This memo tracks a search over 13 crystals that contain sulfur. Target minimum direct gap: 0.9 eV, within 0.1 eV. Runs use rVV10 in Quantum ESPRESSO 7.5, one crystal at a time.

Earlier calculations give the mean nearest-neighbour distance of each candidate:

```
candidate    structure  mean nearest-neighbour distance (Å)
MoTeS              R3m                               2.5632
AsH5C4SO4          P-1                               1.2856
Ge2SeS          Pmn2_1                               2.5417
PbAs2Te2S2        R-3m                               2.8526
ZrS3            P2_1/m                               2.3711
SnBiSbS4           R3m                               2.8167
HfPtS4            P2/m                               2.4822
Sc2Ge2Se2S3       P3m1                               2.6757
ZnS             P6_3mc                               2.3634
PbS          rock salt                               3.0030
W2Se3S            P3m1                               2.5264
SnS2            P6_3mc                               2.6234
CS2             rutile                               1.5648
```

In earlier results for crystals that contain sulfur, mean nearest-neighbour distance and minimum direct gap mostly move in opposite directions. A larger mean nearest-neighbour distance points to a smaller minimum direct gap. The next candidate is picked on that basis.

First candidate: AsH5C4SO4. Its minimum direct gap is 2.6 eV.

Above target. Next candidate: HfPtS4, whose mean nearest-neighbour distance is larger at 2.4822 Å. Result: 0.9 eV.

That matches the target of 0.9 eV. This is the crystal sought.